At which biaxial strain in the (001) plane does the density of HfO2 (P2_1/c) come to 10.41 g/cm³, within 0.01 g/cm³? PET-OMAD-S calculations in UPET were used to find out. No runs could be made outside the settings -2.25, -1.5, -0.75 and 0 %.

A first calculation at 0 % returned 10.29 g/cm³. It was known that stretching a crystal usually lowers its density. As the current value was too low, the search moved to -0.75 %, which gave 10.37 g/cm³. The step had not gone far enough. Going on to -2.25 % gave 10.52 g/cm³. A linear estimate from the last two results put the target at about -1.15 %. The run was made at -1.5 %, the closest setting, and gave 10.44 g/cm³. Although 10.41 g/cm³ fell between the results for -1.5 % and -0.75 %, neither was within the tolerance, and these two settings were adjacent. The closest run was -1.5 %, which gave 10.44 g/cm³. By linear interpolation, the target corresponded to about -1.18 %.